The aim here is to find which of 9 crystals that contain vanadium has a band gap of 1.486 eV within 0.060 eV, calculating the band gap with PBE+U in VASP for one candidate at a time. Each structure entered these calculations after a prior relaxation with PBE. For every candidate, the table below gives the mean atomic mass, which was known beforehand.

```
candidate,structure,mean atomic mass (u)
HfTi2VO8,Pmmm,37.8
La2VRuO6,P4/mmm,52.6
TiVO3,R3c,29.4
VMnCrAlO6,R3,28.1
La2VFeO6,P4/mmm,48.1
Nb2VWO8,C2/m,45.7
GdVO4,I4_1/amd,45.4
VAlNi2O6,R3,29.1
Sr2NbVO6,P4/mmm,41.5
```

The choice of candidates was guided by a trend seen earlier for crystals that contain vanadium: where the mean atomic mass is higher, the band gap is mostly smaller. Starting with La2VFeO6, the calculation yields 0.000 eV. To raise the value, the search moves to a lower mean atomic mass and takes HfTi2VO8 (37.8 u), which gives 1.484 eV. This crystal meets the target within the tolerance and ends the search.